Out of 10 crystals that contain hydrogen, I looked for one with a density of 2.56 g/cm³, within 0.20 g/cm³. Each candidate was calculated in turn using PBEsol in the unnamed code.

The table below gives the mean atomic mass of every candidate, which was known beforehand.

```
candidate   structure  mean atomic mass (u)
Cs2LiGaH5F         Cm                  36.7
NaHO              R3m                  13.3
NaH         rock salt                  12.0
SrH2         fluorite                  29.9
MgH2             Imma                   8.8
InHO2            Pa-3                  37.0
CdSnPbH2         P3m1                  88.1
CoH4Cl2O2        C2/m                  18.4
Cs2PtH3F3        Fmm2                  57.9
ZrH          P4_2/mmc                  46.1
```

Among crystals that contain hydrogen, previous results show that the density is mostly higher where the mean atomic mass is higher, so the choice was guided by the mean atomic mass. The calculation for CdSnPbH2, the first candidate, gives 7.84 g/cm³. As this is too high, a crystal with a lower mean atomic mass was needed, and SrH2, at 29.9 u, gives 3.06 g/cm³. A linear estimate based on the last two results suggests a mean atomic mass of about 23.8 u. Of the remaining crystals, CoH4Cl2O2 (18.4 u) lies nearest to this, and its result is 2.44 g/cm³. As this falls within the tolerance, this crystal is the one sought, and no further crystals were examined.